The target was a lattice parameter a of 5.478 Å, within 0.006 Å, for SrCaRu2O6 (I-42m), to be reached by choosing the pressure. The calculations were done with SevenNet-0 in SevenNet 0.13.0. No runs were possible at settings other than 0, 2.5, 5 and 7.5 GPa.

A first run was made at 0 GPa, giving 5.515 Å.

The value so far was too high. Since pressure usually shortens the lattice parameters, the next run used 2.5 GPa, which gave 5.476 Å.

That value was close enough to 5.478 Å, and the search stopped there, having taken two runs.